Our aim is a mean nearest-neighbour distance of 2.6837 Å for Rh (hcp), within 0.0009 Å, by choosing the pressure. We find the right setting through rSCAN calculations done with GPAW. Only the following settings can be computed: 0, 1.5, 3, 4.5 and 6 GPa.

We begin at 0 GPa, which gives 2.6879 Å. We know that pressure usually brings the atoms closer together. With the current value too high, this points to 3 GPa as the next setting, and the run there gives 2.6786 Å. If we draw a straight line through the last two results, it meets the target near 1.4 GPa. We therefore run at 1.5 GPa, the closest available setting, and obtain 2.6831 Å. This value is close enough to the target, so the search is finished.